The aim here is to find the pressure that gives FeCo2NiB4 (Pm) a lattice parameter c of 5.19 Å, within 0.01 Å. I ran the calculations with PBE in VASP. The settings are limited to 0, 4, 8 and 16 GPa, so any run has to use one of them.

The first run, at 0 GPa, gave 5.25 Å. At this point the result was too high. It is known that pressure usually shortens the lattice parameters, and that told me which side to search on. The next setting was 4 GPa, with a result of 5.19 Å. Since this lies within the tolerance, no further runs were needed. The search took two runs in total.